### Matching a wanted uniaxial stress for AlInS3 (P6_3/mmc) by adjusting the strain along [11-20] under uniaxial stress

For AlInS3 (P6_3/mmc), which strain along [11-20] under uniaxial stress brings the uniaxial stress to 0.577 GPa, within 0.060 GPa? Each trial is an LDA calculation in CP2K 2026.2. The available settings are -1, -0.5, +0.5 and +1 %. There are no runs at any other setting.

First run, at +0.5 %: 0.314 GPa. We know that more stretching needs more tensile stress. With the current value too low, that points to +1 %, and the run there gives 0.613 GPa. This lies within the tolerance of the target, and the search is done. If we interpolate between runs, the value 0.577 GPa falls at about +0.940 %.